Effective hole mass among crystals of four elements

Which of 10 crystals of four elements has an effective hole mass of 0.715 mₑ, within a tolerance of 0.050 mₑ? To answer this, the effective hole mass is computed for each candidate in turn with PBE in the unnamed plane-wave code. The table below lists the band gap of every candidate, taken from earlier calculations.

| candidate | band gap (eV) |
|---|---|
| HgSnPb4Se6 (P-3m1) | 0.3 |
| Si2GeCO8 (C2) | 4.5 |
| Lu2ScAlO6 (P-6m2) | 2.9 |
| Sc2AlInO6 (R3) | 3.6 |
| Sc4SeS2O3 (C2) | 1.1 |
| Li4Ag4S3O (Imm2) | 1.3 |
| Al2CuAuO4 (P-6m2) | 1.0 |
| MgNb2Pb3O9 (P-3m1) | 2.6 |
| Si2GeSnO8 (Pm) | 2.0 |
| ScAlGa2N4 (P-42m) | 2.4 |

In crystals of four elements, a larger band gap has usually been associated with a larger effective hole mass. This observation, limited to crystals of four elements, guides the order in which candidates are examined.

The first calculation concerns Al2CuAuO4 and yields an effective hole mass of 0.502 mₑ. Because this value is below the target, the next calculation concerns Li4Ag4S3O, whose band gap is larger, at 1.3 eV. It returns 1.259 mₑ. A linear estimate based on the last two calculations gives a band gap of approximately 1.1 eV. The search continues with Sc4SeS2O3, whose band gap of 1.1 eV is the nearest available, and obtains 0.691 mₑ. This crystal is therefore the one sought, and the search concludes.